### Choosing the biaxial strain in the (001) plane for a target volume per atom in YAlGa2N4 (Pm)

Our goal here: a volume per atom of 12.80 Å³ for YAlGa2N4 (Pm), within 0.02 Å³, by choosing the right biaxial strain in the (001) plane. All runs are done with PET-OMAD-S in UPET. You can pick from -1.6, -0.8, 0, +0.8 and +1.6 %, and no other settings are possible for the runs.

The first setting is 0 %, which gives 12.58 Å³.
It helps to remember that stretching a crystal usually gives it more volume. Our value is too low, so +1.6 % is the next setting on the right side, and it gives 12.80 Å³.
This is within the tolerance of the target, so the search stops here.